Target: a lattice parameter a of 8.52 Å ± 0.01 Å for YInMoSnS8 (I-4m2). Parameter varied: pressure. Method: PET-MAD-S 1.6, UPET. The available settings are limited to 0, 1.5, 3 and 4.5 GPa, and each run uses one of these.

Starting at 0 GPa, the calculation yields 8.72 Å. At this stage the result is too high, and pressure usually shortens the lattice parameters. Setting 1.5 GPa is therefore run next. It gives 8.64 Å.

Right direction, insufficient step. Next run at 4.5 GPa: 8.51 Å. The result agrees with the target of 8.52 Å to within the tolerance, so the search is complete after three runs.